For InGaZnO4 (R3m), the density depends on the strain along [0001] under uniaxial stress. Using PBEsol in VASP 6.6.1, we search for the strain along [0001] under uniaxial stress that gives 6.28 g/cm³, within 0.01 g/cm³. Consider only -3, -1.5, 0, +1.5 and +3 %, since runs at any other setting are not possible here.

The run at 0 % returns 6.36 g/cm³. The value so far is too high. Since stretching a crystal usually lowers its density, the next setting is +1.5 %. It gives 6.32 g/cm³.

A straight line through the last two runs reaches the target at about +3.0 %. The nearest available setting is +3 %, which gives 6.28 g/cm³. The result is within the tolerance of the target value, so no further run is needed. The search took three runs.

All runs are tabulated below in the order performed.

```
strain (%)  density (g/cm³)
0                      6.36
1.5                    6.32
3                      6.28
```